## The electron affinity of films that contain phosphorus: a screening

Among 10 films that contain phosphorus, we look for one that reaches an electron affinity of 3.64 eV, within 0.05 eV, calculating each candidate with r2SCAN in GPAW 26.7.0. We use crystal structures that PBEsol relaxed beforehand.

We know the band gap of each candidate from earlier calculations, and the table shows these values.

| candidate | crystal structure | film | band gap (eV) |
|---|---|---|---|
| Al3As2P(11-20) | P3m1 | 5.9 Å | 0.542 |
| Al5As4P(100) | Imm2 | 4.0 Å | 2.336 |
| Al2GaP2N(100) | Imm2 | 9.0 Å | 1.199 |
| SrCaPBr(110) | P4/mmm | 12.3 Å | 0.789 |
| GaInBP3(11-20) | P3m1 | 7.5 Å | 1.105 |
| Ga2InP3(010) | Imm2 | 11.8 Å | 1.147 |
| GaIn2P3(100) | I-4m2 | 6.1 Å | 0.622 |
| In3As2P(11-20) | P3m1 | 4.2 Å | 1.873 |
| Al4GaP5(100) | Imm2 | 7.7 Å | 1.705 |
| Al2GaInP4(010) | Cm | 3.9 Å | 2.344 |

Earlier results for films that contain phosphorus guide the search. In these crystals, the electron affinity is mostly smaller when the band gap is larger.

Starting with Al3As2P(11-20), we find an electron affinity of 5.10 eV. A larger band gap should bring the value down, so we try Al4GaP5(100) (1.705 eV) and find 4.27 eV. Too high, so we pick a crystal with a larger band gap, namely Al5As4P(100) at 2.336 eV. It yields 3.64 eV. This value meets the target of 3.64 eV, so the search has found its crystal.